Pressure required for a target band gap in TiSiO4 (F-43m)

The aim was a band gap of 6.747 eV for TiSiO4 (F-43m), with a tolerance of 0.020 eV, reached by varying the pressure. All runs were done in PySCF at the PBE0 level. Structural relaxation had been done beforehand with PBEsol. Runs were available for 0, 2, 4 and 6 GPa, and only for these.

A first run was made at 6 GPa. It gave 6.842 eV. The value from the first run was too high. That run had used an extreme setting, so all remaining settings lay on one side of it, and 4 GPa came next, giving 6.744 eV.

The search ended here, since the result was within the tolerance. An interpolation between the runs placed exactly 6.747 eV near 4.06 GPa.